At which number of layers does the minimum direct gap of MoTe2 (P6_3/mmc) come to 1.120 eV, within 0.004 eV? Calculations with LDA in GPAW 26.7.0 answer this. The structures used here come from an earlier relaxation with rev-vdW-DF2. Calculations can be run only at the following settings: 1, 2, 3 and 4 layers.

We start at 3 layers, which gives 1.049 eV. The result is too low. To see which way to move, a second run is made at 2 layers, giving 1.069 eV. That step was in the right direction but too short. We go further, to 1 layer, which gives 1.118 eV. The value falls within the tolerance of the target, which completes the search in three runs.